## Setting the volume per atom of Si3Ge3N8 (Imm2) by varying the strain along [100] under uniaxial stress

For Si3Ge3N8 (Imm2), the volume per atom depends on the strain along [100] under uniaxial stress. The aim is a volume per atom of 9.213 Å³, within 0.010 Å³. We calculate it with PET-OMat-S in UPET 0.3.1. Only the settings -4.5, -3, -1.5 and 0 % can be computed. Values between them are not available.

The search starts at 0 %, which gives 9.295 Å³. So far the result is too high. It is known that stretching a crystal usually gives it more volume. The search therefore moves to -1.5 %. The value there is 9.206 Å³. This is within the tolerance. No further run is needed.